This part of the data set asks which of 13 films with (010) faces has an ionisation energy of 5.093 eV, within 0.100 eV. The ionisation energy is calculated for one candidate at a time with PBE in SIESTA 5.4.2. The crystal structures had been relaxed with PBEsol before these calculations were made. The following table collects the band gap of the candidates, as found in earlier calculations.

```
candidate       crystal structure    film  band gap (eV)
GeSnO4(010)                P2_1/c   7.4 Å          0.999
GaInN2(010)                Pmc2_1  11.7 Å          0.622
HfO2(010)                  P2_1/c   5.2 Å          2.266
SnS(010)                     Pnma   8.0 Å          1.073
Ga2SiGeO7(010)                 Cm  12.4 Å          2.699
AlGaAsP(010)               Pmc2_1  13.6 Å          1.049
Ga5SbAs4(010)                  Cm   8.1 Å          0.982
SnSiO4(010)                  Cmmm   9.7 Å          1.303
ZrHfO4(010)                P2_1/m   7.1 Å          3.505
TaNbO5(010)                P2_1/m   7.7 Å          2.332
Si2P2S(010)                Cmc2_1   6.3 Å          0.874
TaAlO4(010)                  Pbcn   5.6 Å          4.421
PtI2(010)                  P2_1/c  17.0 Å          0.470
```

Within films with (010) faces, previous results show a link between the two properties: a larger band gap mostly means a higher ionisation energy. The next candidate is chosen with this in mind.

Ga5SbAs4(010) is calculated first, with a result of 4.783 eV.

To bring the result up, the search picks a crystal with a larger band gap: SnSiO4(010) (1.303 eV). It gives 6.920 eV.

Drawing a straight line through the last two points gives a band gap of roughly 1.029 eV for the target, and the nearest remaining candidate, AlGaAsP(010) (1.049 eV), yields 5.005 eV.

This is the crystal that was looked for, found after three runs.